Finding the strain along [010] under uniaxial stress that gives SiGe5N8 (Pm) the wanted band gap

I want to know at which strain along [010] under uniaxial stress the band gap of SiGe5N8 (Pm) comes to 2.073 eV, within 0.010 eV. To find out, I run PBE calculations in CP2K. For this question, I am limited to 0, +0.8, +1.6 and +2.4 %.

My first run is at 0 %. The result is 2.309 eV.

At the extreme setting I started from, the result was too high. With just one direction left open, +0.8 % is next, and it gives 2.242 eV.

A linear estimate based on the last two runs gives about +2.82 %. Since +2.4 % is the nearest setting available, I run it and find 2.070 eV.

This result lies within the tolerance of the target value, so no further run is needed.

The following table gives all of these runs in the order in which I made them.

| strain (%) | band gap (eV) |
|---|---|
| 0 | 2.309 |
| 0.8 | 2.242 |
| 2.4 | 2.070 |